This section determines, by PET-OMat-S calculations in UPET 0.3.1, the biaxial strain in the (001) plane that brings the mean nearest-neighbour distance of Cu3AsSe4 (I-42m) to 2.421 Å with a tolerance of 0.001 Å. Runs may be carried out at -1, 0, +1 and +2 %, and at no other settings.

Starting at 0 % yields 2.416 Å.

The value so far is too low. Since stretching a crystal usually moves its atoms apart, the next setting lies on the side this indicates, and +1 % gives 2.421 Å.

The result is within tolerance, which concludes the search.